# Strain along [100] under uniaxial stress and the maximum zone-centre phonon frequency without LO shift of BaPbO3 (Imma)

The search described here concerns the strain along [100] under uniaxial stress at which the maximum zone-centre phonon frequency without LO shift of BaPbO3 (Imma) attains 608.3 cm⁻¹, allowing a deviation of 0.4 cm⁻¹. It relies on calculations with r2SCAN, run in VASP 6.6.1. The set of permitted settings comprises -0.5, 0, +0.5 and +1 % and nothing beyond these.

At +0.5 %, the first run produces a value of 611.1 cm⁻¹. The value exceeds the target, but one run gives no indication of the direction to take. A second run at 0 % gives 613.9 cm⁻¹. A straight line fitted to the last two values meets the target at approximately +1.00 %. The run at +1 %, the setting closest to this estimate, returns 608.4 cm⁻¹. The value falls within the accepted tolerance, which brings the search to an end after three runs.